A wanted mean nearest-neighbour distance for Ga2SeS (P3m1) by adjusting the biaxial strain in the (0001) plane

Calculations with PBE+D3(BJ) in VASP are used to find the biaxial strain in the (0001) plane at which the mean nearest-neighbour distance of Ga2SeS (P3m1) equals 2.4086 Å within 0.0020 Å. The available settings are -4.5, -3, -1.5 and 0 %. No other setting can be run.

The first run, at -4.5 %, gives 2.3648 Å. It is known that stretching a crystal usually moves its atoms apart. Because the current value is too low, the next run used -3 % and obtained 2.3790 Å. Drawing a straight line through the last two results puts the target near +0.1 %. The run at 0 %, the nearest setting, gives 2.4073 Å. Since the result is within the tolerance, the search ends.